# Looking through crystals that contain rubidium for a given band gap

Which of these 10 crystals that contain rubidium has a band gap of 5.390 eV, within 0.200 eV? The band gap is calculated for one candidate at a time with SCAN in GPAW. Before the calculations, each structure was relaxed with PBEsol.

The table below gives the mean atomic mass of each candidate, which is known beforehand.

<table>
<tr><th>candidate</th><th>mean atomic mass (u)</th></tr>
<tr><td>RbKPtCl6 (F-43m)</td><td>59</td></tr>
<tr><td>Rb2KAuO (P4/mmm)</td><td>85</td></tr>
<tr><td>Rb3NaF4 (Pm-3m)</td><td>44</td></tr>
<tr><td>RbLi4La (P6/mmm)</td><td>42</td></tr>
<tr><td>RbKSn2O3 (R-3m)</td><td>59</td></tr>
<tr><td>Rb2PtCl6 (Fm-3m)</td><td>64</td></tr>
<tr><td>RbNa3F4 (Pm-3m)</td><td>29</td></tr>
<tr><td>CsRbMnH6 (F-43m)</td><td>31</td></tr>
<tr><td>RbNaF2 (P4/mmm)</td><td>37</td></tr>
<tr><td>Rb2NaAuO (P4/mmm)</td><td>81</td></tr>
</table>

Earlier results for crystals that contain rubidium show that those with a higher mean atomic mass mostly have a smaller band gap. We use this to choose the next candidate.

First up is RbKPtCl6, with a band gap of 2.254 eV. Since the result is too low, we turn to CsRbMnH6, which has a lower mean atomic mass (31 u). It gives 3.502 eV. That is below the target. A crystal with a lower mean atomic mass should help, so RbNa3F4 (29 u) is next, giving 5.412 eV. That matches 5.390 eV within the tolerance, so this is our crystal.